Exercise: which of 9 films that contain silver has a band gap of 0.8 eV, within 0.1 eV? The band gap is calculated with PBEsol in VASP 6.6.1, one candidate at a time.

Start from mean nearest-neighbour distance, known for each candidate from earlier calculations.

| candidate | crystal structure | film | mean nearest-neighbour distance (Å) |
|---|---|---|---|
| GaAgTeSe(11-20) | P3m1 | 3.8 Å | 2.4967 |
| Ag6Au(11-20) | R-3 | 7.6 Å | 2.7671 |
| AgAsO2(001) | C2 | 6.3 Å | 1.8980 |
| AgCl(110) | rock salt | 15.4 Å | 2.6601 |
| Ag3IBr2(110) | I4/mmm | 8.7 Å | 2.8083 |
| InAg3(10-10) | – | 8 Å, In at the surface | 2.8277 |
| AgPt3(111) | Cu3Au type | 4.5 Å | 2.7165 |
| Al4Ag(100) | C2/m | 8.2 Å | 2.7338 |
| CuAgS(100) | Cmcm | 7.8 Å | 2.2536 |

For films that contain silver, earlier results show that those with a larger mean nearest-neighbour distance mostly have a smaller band gap, so the choice follows mean nearest-neighbour distance. Calculating CuAgS(100) first yields a band gap of 1.5 eV. This is too high, so a crystal with a larger mean nearest-neighbour distance comes next: GaAgTeSe(11-20), with a mean nearest-neighbour distance of 2.4967 Å. It gives 1.7 eV. The result for GaAgTeSe(11-20) moved away from the target, against the rule of thumb, so mean nearest-neighbour distance is not all that counts. The search goes on. Since the value is too high, Ag3IBr2(110) follows, its mean nearest-neighbour distance being larger at 2.8083 Å. It yields 0.9 eV. This is the crystal sought, found after three runs.